This entry determines, by PBE calculations in CP2K 2026.2, the thickness of a film with (110) faces at which W (bcc) attains a density of states near the Fermi level of 0.87 states/eV per atom within 0.02 states/eV per atom. I can only run calculations at the following settings: 4.5, 6.7, 8.9 and 11.2 Å.

The run at 8.9 Å comes first and gives 0.73 states/eV per atom. The value is below the target. A single run does not tell me the direction, so I try 11.2 Å next and get 0.70 states/eV per atom.

Since the last step led away from the target, the next run is at 6.7 Å, on the other side. It gives 0.86 states/eV per atom. With this value inside the tolerance, the search is complete after three runs.